**Grüneisen parameter among crystals that contain cobalt**

We look for a Grüneisen parameter of 1.53, within 0.02, among 16 crystals that contain cobalt. Each candidate gets its own PBEsol calculation in VASP 6.6.1. For each candidate, the formation energy is known from earlier calculations. The table shows these values.

```
candidate,structure,formation energy (eV/atom)
Co3NiSi8,Pm-3m,-0.58
CoTe,NiAs type,-0.13
Al3CoNiRu,P4mm,-0.66
Al3Co2Rh,P-3m1,-0.76
TaCo2Ir,P4/mmm,-0.42
Al4CoOs3,Im-3m,-0.42
V3Co,Pm-3n,-0.22
Al4Co3Os,Im-3m,-0.57
ZrCoP,half-Heusler,-1.06
TiCoSi,Pnma,-0.89
CoW2B2,Immm,-0.53
NbCoSb,half-Heusler,0.52
CoPdO2,R-3m,-0.94
CoNiSi4,P4/mmm,-0.56
AlCo,CsCl type,-0.63
CoSi2,fluorite,-0.58
```

Earlier results for crystals that contain cobalt show that a higher formation energy mostly goes with a larger Grüneisen parameter. This guides the choice among these candidates.

1. We start with TaCo2Ir, which gives 2.01.
2. The result is above the target, so we pick a crystal with a lower formation energy. This is CoPdO2, with -0.94 eV/atom. It yields 1.42.
3. A straight line through the two latest results hits the target at a formation energy of roughly -0.84 eV/atom. The best match left is TiCoSi with -0.89 eV/atom. Its value is 1.52.

This crystal meets the target. No further candidates are needed.